# Search among crystals of space group P6_3/mmc for a target density

Among 13 crystals of space group P6_3/mmc, a crystal with a density of 8.05 g/cm³ (tolerance 0.30 g/cm³) is sought. Each candidate is calculated separately with SevenNet-0+D3(BJ) in SevenNet. Candidates and their known mean atomic mass:

| candidate | mean atomic mass (u) |
|---|---|
| NaBeSb | 51.25 |
| KTaO2 | 63.01 |
| TiO2 | 26.62 |
| LiTaO2 | 54.97 |
| NaTaO2 | 58.98 |
| BaTiS3 | 56.28 |
| BaTiO3 | 46.64 |
| K2CO3 | 23.03 |
| MoSe2 | 84.63 |
| WS2 | 82.65 |
| InTe | 121.21 |
| WSe2 | 113.93 |
| AlInO3 | 37.96 |

Selection rule, valid for crystals of space group P6_3/mmc: a higher mean atomic mass mostly indicates a higher density, according to earlier results.

For BaTiO3, the first crystal calculated, the density comes out as 5.81 g/cm³. The value is too low. KTaO2, with its higher mean atomic mass of 63.01 u, is calculated next and yields 8.04 g/cm³. This is the crystal that was looked for. No further candidates are examined.